Calculations with PBE in the unnamed plane-wave code are used to find which of 10 crystals of space group Pm that contain phosphorus has an effective hole mass of 0.37 mₑ, within 0.03 mₑ. They are made for one candidate at a time. Previous calculations provide the band gap for all candidates. They are shown in the table that follows.

| candidate | band gap (eV) |
|---|---|
| AlGa2As2P | 1.0 |
| Ga4In4AsP7 | 0.7 |
| Al12SbAs9P2 | 1.3 |
| Ta2NbPO10 | 1.8 |
| Zr2As3PS12 | 0.9 |
| Al4SbAsP2 | 0.7 |
| Al7Ga2InP10 | 1.5 |
| AlGaIn3P5 | 0.7 |
| Al2GaIn2P5 | 1.2 |
| AlGa4In3P8 | 1.0 |

The choice is guided by what earlier results show for crystals of space group Pm that contain phosphorus: a larger band gap usually comes with a larger effective hole mass.

1. The first candidate is AlGaIn3P5, whose effective hole mass comes out as 0.19 mₑ.
2. Since the value is too low, the next candidate is AlGa2As2P, with a larger band gap of 1.0 eV. Its result is 0.16 mₑ.
3. With AlGa2As2P the value moved the wrong way. The band gap guides the search, but it does not decide everything, and we carry on. To bring the value up, we move to a larger band gap and take Al2GaIn2P5, at 1.2 eV. The calculation gives 0.24 mₑ.
4. Joining the last two results by a straight line, we expect the target at a band gap of about 1.5 eV. Among those left, Al7Ga2InP10 (1.5 eV) is nearest and gives 0.37 mₑ.

This crystal satisfies the search, which ends here after four runs.